Crystals of three elements with a chosen effective hole mass

The aim is to find, among 10 crystals of three elements, a crystal whose effective hole mass is 0.560 mₑ, to within 0.020 mₑ. Candidates are calculated one after the other using LDA in FLEUR. Before these calculations, all structures had been relaxed with PBE+D3(BJ). Earlier calculations already give the minimum direct gap for every candidate, as listed here.

```
candidate  structure  minimum direct gap (eV)
GaInS2           R3m                    0.712
CdHgCl4         C2/m                    2.312
InSbS3           R3m                    0.775
Mo2SeS3         P3m1                    1.335
Hf3PtS8         P2/m                    0.922
Sb2Te2S          R3m                    0.448
HgPbSe2          R3m                    0.719
GaInS2         P-3m1                    0.770
ZrSnS4         P-3m1                    1.383
MoSeS          P-3m1                    1.583
```

As a guide, earlier results show that crystals of three elements with a larger minimum direct gap mostly have a larger effective hole mass. A first calculation for Mo2SeS3 yields an effective hole mass of 0.778 mₑ. To bring the value down, a crystal with a smaller minimum direct gap is needed. Hf3PtS8, with a minimum direct gap of 0.922 eV, gives 0.566 mₑ. This crystal is within the tolerance, and the search is complete.